### A wanted effective hole mass among crystals of space group I-43m

Here, 8 crystals of space group I-43m are candidates. One of them should have an effective hole mass of 0.46 mₑ, within 0.06 mₑ. The candidates are calculated one by one with PBEsol, using VASP 6.6.1.

Earlier work provides minimum direct gap for each candidate, as listed in the following table.

| candidate | minimum direct gap (eV) |
|---|---|
| Na3VSe4 | 0.540 |
| K3SbO4 | 2.793 |
| NbTl3Se4 | 1.849 |
| Na3AsSe4 | 0.381 |
| TaTl3Se4 | 2.008 |
| TaTl3O4 | 2.772 |
| VTl3Se4 | 1.508 |
| Na3SbO4 | 2.361 |

It has been found for crystals of space group I-43m that, where the minimum direct gap is larger, the effective hole mass is mostly larger as well. This guides the search.

The search begins with VTl3Se4. It gives 0.78 mₑ.

The value is too high. The next candidate, Na3VSe4, has a smaller minimum direct gap (0.540 eV). For it, 0.49 mₑ is obtained.

This crystal is accordingly the one looked for, and no further crystals are examined.